I look for a band gap of 1.443 eV, within 0.200 eV, among 11 crystals that contain caesium. The calculations are done with HSE06 in the unnamed plane-wave code, one crystal at a time. For the structures I relied on a prior relaxation with PBE, a separate method from the one behind these numbers. The following table gives the mean atomic mass of the candidates, which is known beforehand.

```
candidate	mean atomic mass (u)
Cs2Cd2I3Cl3 (P-4m2)	98
Cs2TlPb3I9 (P-3m1)	149
Cs2LiPb3I9 (P-3m1)	136
Cs3Sb2Br9 (P-3m1)	97
CsAu (CsCl type)	165
Cs3AlF6 (Fm-3m)	54
Cs2CoNiCl6 (P-3m1)	60
Cs3RbPt2Cl12 (P-4m2)	72
CsRbNi2Cl6 (P-6m2)	55
CsPH2O4 (P2_1/m)	29
CsLuTi2O6 (Amm2)	50
```

I rely on a pattern seen earlier for crystals that contain caesium: those with a higher mean atomic mass mostly show a smaller band gap.

My first choice is Cs3Sb2Br9, with a result of 2.587 eV. Since the value lies above the target, I choose a crystal with a higher mean atomic mass. This is Cs2LiPb3I9 (136 u), which gives 2.013 eV. That is too high, so I turn to a crystal with a higher mean atomic mass: Cs2TlPb3I9, at 149 u. It gives 2.003 eV. Too high, then. I move to CsAu, whose mean atomic mass is higher at 165 u, and get 1.291 eV. That meets the target 1.443 eV within the tolerance, so the search ends with this crystal.